At which pressure does the volume per atom of Zr2Hf3Ti2Si5 (C2) reach 16.80 Å³, within 0.04 Å³? Calculations with PBEsol in VASP are used to answer this. Calculations are available at 0, 1.5, 3, 4.5 and 6 GPa and at no other settings.

We begin at 4.5 GPa, where the calculation yields 16.62 Å³. It is known that pressure lowers the volume per atom. Given a value that is too low, the search turns to 1.5 GPa, where the result is 16.98 Å³. The linear estimate from the last two runs is about 3.0 GPa, and the nearest available setting, 3 GPa, yields 16.80 Å³. The target of 16.80 Å³ is thereby met within the tolerance, after three runs in all.